Minimum direct gap of MgSiO3 (C2/m) as a function of thickness of a film with (100) faces

To locate the thickness of a film with (100) faces that brings the minimum direct gap of MgSiO3 (C2/m) to 3.350 eV (tolerance 0.006 eV), we carried out a series of PBEsol calculations with Quantum ESPRESSO. Calculations are available only at the following settings: 5.2, 10.3, 15.5 and 20.7 Å.

The search started at 20.7 Å with a result of 3.362 eV. A value above the target at the limiting setting restricted the search to the settings on the opposite side. Accordingly, 15.5 Å was chosen for the second run, and it gave 3.347 eV. This agrees with the target of 3.350 eV within the tolerance, and the search ends after two runs.